Selecting a crystal from crystals of space group Cm by its effective electron mass

In this section I try to find which of 10 crystals of space group Cm has an effective electron mass of 0.075 mₑ to within 0.010 mₑ, calculating the effective electron mass of one candidate after another with PBEsol in GPAW.

Earlier calculations provide the band gap of all the candidates, and these values are collected in the following table.

```json
[
  {"candidate": "Cs2Ge2I3Br3", "band gap (eV)": 0.5},
  {"candidate": "Cd6TeSe2S3", "band gap (eV)": 0.4},
  {"candidate": "CsK3Se2S4", "band gap (eV)": 1.1},
  {"candidate": "Mg5HgTe5S", "band gap (eV)": 1.5},
  {"candidate": "Zn2CdHgTe4", "band gap (eV)": 0.5},
  {"candidate": "Mg2ZnHgS4", "band gap (eV)": 1.6},
  {"candidate": "HfSnPb4Sb2O13", "band gap (eV)": 1.4},
  {"candidate": "CsSrI3", "band gap (eV)": 3.7},
  {"candidate": "AlGaInAs3", "band gap (eV)": 0.5},
  {"candidate": "BeCd4Te3Se2", "band gap (eV)": 0.6}
]
```

The choice of candidates was guided by earlier results for crystals of space group Cm, which show that those with a larger band gap mostly have a larger effective electron mass as well.

The first calculation was done for Mg2ZnHgS4, and the result is 0.180 mₑ. The result is too high, which points to a smaller band gap. The next candidate is therefore CsK3Se2S4, with a band gap of 1.1 eV, and it gives 0.604 mₑ. Contrary to the rule of thumb, the result for CsK3Se2S4 went away from the target, showing that the band gap is not all that counts, and so the search carries on. Because the last result is too high, Cd6TeSe2S3 was taken next, as its band gap of 0.4 eV is smaller, and the calculation gives 0.074 mₑ. This meets the target of 0.075 mₑ within the tolerance, so the search ends with this crystal after three runs.